At what share of F replaced by H would the band gap of TlF (single layer) reach 3.6 eV, within 0.2 eV? Calculations with PBE in VASP were used to find out. Only a fixed set of settings was available for the simulations: 0, 25, 50, 75 and 100 %.

The search began at 100 %, which gave 0.0 eV. Since the first run, at one end of the settings, had landed too low, the remaining candidates all lay on one side of it. The calculation at 75 % followed and returned 1.1 eV. Drawing a straight line through the two latest results suggested about 18 %. The nearest setting, 25 %, gave 2.0 eV. Since the last step had not gone far enough, a run at 0 % followed. It gave 3.6 eV. This result fell within the tolerance, so no further runs were needed. In all, the search took four runs.